For V2MoO8 (Cmm2), the strain along [100] under uniaxial stress is varied until the minimum direct gap is 2.564 eV within 0.002 eV. All runs use GLLB-SC in GPAW. Geometries come from a prior relaxation with r2SCAN. The settings open to calculation are -1.5, -0.75, 0, +0.75 and +1.5 %, and no others.

Starting at 0 % gives 2.634 eV. This is too high, and one run does not show which way to go. A second run at -1.5 % gives 2.683 eV. A straight line through the last two runs reaches the target at about +2.14 %. The nearest available setting, +1.5 %, gives 2.565 eV. The result is within the tolerance, and the search stops.